**Selecting crystals of space group I-4 by maximum zone-centre phonon frequency without LO shift**

Calculations with PBEsol in the unnamed plane-wave code, done one candidate at a time, are used to find which of 11 crystals of space group I-4 has a maximum zone-centre phonon frequency without LO shift of 244 cm⁻¹ within 20 cm⁻¹.

Earlier calculations give the volume per atom of each candidate, as listed below.

```
candidate   volume per atom (Å³)
Mg4BeSe5                   24.01
LiGaSiSe4                  24.19
GaInAu2S4                  22.14
MnGaInTe4                  31.49
Cu2ZnSnSe4                 22.65
LiGaSnS4                   22.78
MgCdPb2N4                  15.93
BeSeO4                     13.06
Cd2SiSnP4                  22.91
MgBeGe2As4                 22.03
ZrHfGeSnO8                 10.86
```

Among crystals of space group I-4, a larger volume per atom has mostly gone with a lower maximum zone-centre phonon frequency without LO shift in earlier results, and the search uses this to choose.

The first candidate is ZrHfGeSnO8, with a maximum zone-centre phonon frequency without LO shift of 738 cm⁻¹.

Too high a value calls for a larger volume per atom. The candidate LiGaSiSe4, with 24.19 Å³, is calculated next and gives 425 cm⁻¹.

With the result too high, MnGaInTe4 is chosen for its larger volume per atom of 31.49 Å³. It returns 204 cm⁻¹.

Search outcome: based on the results so far and the rule that guided the search, the wanted crystal should have a volume per atom between 24.19 Å³ and 31.49 Å³. None of the untried candidates falls in that range. The closest result was that of MnGaInTe4, at 204 cm⁻¹.